# Which biaxial strain in the (0001) plane gives Sn3N4 (P6_3/m) the volume per atom we want?

Using revPBE+D3(BJ) in SIESTA 5.4.2, I look for the biaxial strain in the (0001) plane at which the volume per atom of Sn3N4 (P6_3/m) equals 16.780 Å³, within 0.050 Å³. I can only run the calculations at -3, -2, -1 and 0 %, so the answer must be picked from these settings.

Starting at 0 %, I obtain 17.147 Å³. The current result is too high. I use the fact that stretching a crystal usually gives it more volume to choose the side, and run -2 %. The result is 16.668 Å³. The target lies between the results at -2 % and 0 %, so I try -1 %, which lies between them. It gives 16.909 Å³. Neither -2 % nor -1 % gives a result within the tolerance, although they are neighbours and 16.780 Å³ lies between their results. There is no setting in between to try. The closest is -2 %, at 16.668 Å³, and a straight line between the two results suggests about -1.5 %.